Our goal is to find, among 8 point defects in crystals that contain molybdenum, a crystal with a substitution energy of 0.69 eV, to within 0.10 eV. The substitution energy is calculated with PET-OMat-S+D3(BJ) in UPET, one candidate at a time. From earlier calculations, we already know the distance to the site's neighbours of each candidate:

<table>
<tr><th>candidate</th><th>crystal structure</th><th>defect</th><th>mean distance to neighbours (Å)</th></tr>
<tr><td>WMo3Se5S3</td><td>P3m1</td><td>Cl-doped, cell of 36 atoms</td><td>2.5261</td></tr>
<tr><td>WMo3Se4S4</td><td>P3m1</td><td>Cr-doped, cell of 36 atoms</td><td>2.4306</td></tr>
<tr><td>Mo4Se3S5</td><td>P3m1</td><td>Bi-doped, cell of 36 atoms</td><td>2.7691</td></tr>
<tr><td>WMoTe2S2</td><td>Cm</td><td>Al-doped, cell of 36 atoms</td><td>2.6353</td></tr>
<tr><td>W2Mo2SeS7</td><td>Cm</td><td>Cl-doped, cell of 24 atoms</td><td>2.4701</td></tr>
<tr><td>Mo4TeSeS6</td><td>Pm</td><td>Br-doped, cell of 24 atoms</td><td>2.6089</td></tr>
<tr><td>W3MoSe8</td><td>Pmm2</td><td>S-doped, cell of 24 atoms</td><td>2.4108</td></tr>
<tr><td>MoSe2</td><td>P6_3/mmc</td><td>Ni-doped, cell of 24 atoms</td><td>2.4874</td></tr>
</table>

Among point defects in crystals that contain molybdenum, earlier results show that a larger distance to the site's neighbours mostly comes with a higher substitution energy. This guides which candidate we try next.

1. Starting with Bi-doped Mo4Se3S5, the substitution energy is 5.22 eV.
2. Too high. Cl-doped W2Mo2SeS7, whose distance to the site's neighbours is 2.4701 Å, is smaller in distance to the site's neighbours and gives 0.64 eV.

This is the crystal we were looking for, so the search ends here.